Which of 11 crystals that contain iodine has a volume per atom of 16.21 Å³, within 1.00 Å³? We calculate the volume per atom for one candidate at a time with PET-OMat-S in UPET 0.3.1. The table below lists the known mean atomic mass of each candidate.

| candidate | structure | mean atomic mass (u) |
|---|---|---|
| CuAuI2 | R3m | 128.6 |
| Li2PdI6 | I4/mmm | 98.0 |
| LiTl2SbI6 | Fm-3m | 129.9 |
| KTlI2 | P4/mmm | 124.3 |
| NaLiI6O16 | P-4 | 43.6 |
| FeI3O9 | P6_3 | 44.7 |
| CaI2 | Pnnm | 98.0 |
| Na2PtI6 | Fm-3m | 111.4 |
| Na4SrSe2I2 | P4/mmm | 65.7 |
| SrI2 | fluorite | 113.8 |
| Cs2GaAuI6 | P4/mmm | 129.4 |

Among crystals that contain iodine, a higher mean atomic mass has mostly gone together with a larger volume per atom in earlier results. This helps us decide which candidate to try.

We start with CuAuI2, which gives 31.21 Å³.

The value is too high. Na4SrSe2I2 has a lower mean atomic mass, namely 65.7 u, so it comes next, giving 36.42 Å³.

For Na4SrSe2I2 the result moved the wrong way, against the rule of thumb, which shows that the mean atomic mass does not settle everything. The search continues. To bring the result down, we choose NaLiI6O16, whose mean atomic mass is lower at 43.6 u. The calculation gives 16.32 Å³.

This is the crystal we were looking for, and the search ends here.